The task is to find, among 13 crystals of three elements, a crystal whose minimum direct gap is 2.0 eV to within 0.2 eV. Each candidate is calculated separately using CP2K 2026.2 with LDA. The crystal structures used here had already been relaxed with r2SCAN before I ran these calculations. Here is the mean atomic mass of every candidate, known in advance.

\begin{tabular}{lrr}
\hline
candidate & structure & mean atomic mass (u) \\
\hline
Pb3Te2S & I4/mmm & 151 \\
AlInAs2 & Pmn2\_1 & 73 \\
Sc5B2N7 & R3m & 25 \\
Zn5Te2Se3 & R3m & 82 \\
Al5As4P & R3m & 47 \\
InAlN2 & I-42d & 42 \\
LaYO3 & Pnma & 55 \\
Al5InAs6 & P3m1 & 58 \\
Mg2P2O7 & C2/m & 20 \\
Ga5As4P & R3m & 68 \\
CsCdF3 & cubic perovskite & 60 \\
LaCO & C2/m & 56 \\
Al2Ga3As5 & Imm2 & 64 \\
\hline
\end{tabular}

Among crystals of three elements, earlier results show that a higher mean atomic mass mostly goes with a smaller minimum direct gap. I let this guide which candidate to try.

1. Starting with Mg2P2O7, I get 5.7 eV for the minimum direct gap.
2. The value is above the target. I therefore chose Zn5Te2Se3, with its higher mean atomic mass of 82 u, and got 0.4 eV.
3. A straight line through the last two results puts the target at a mean atomic mass of about 63 u. Of the remaining candidates, Al2Ga3As5 comes nearest (64 u), and it gives 0.8 eV.
4. The value is below the target. I therefore chose InAlN2, with its lower mean atomic mass of 42 u, and got 1.4 eV.
5. Drawing a straight line through the two latest results suggests a mean atomic mass of roughly 20 u. The closest remaining crystal is Sc5B2N7, at 25 u, which yields 1.9 eV.

The calculation for Sc5B2N7 gives 1.9 eV, which meets the target. I needed five runs.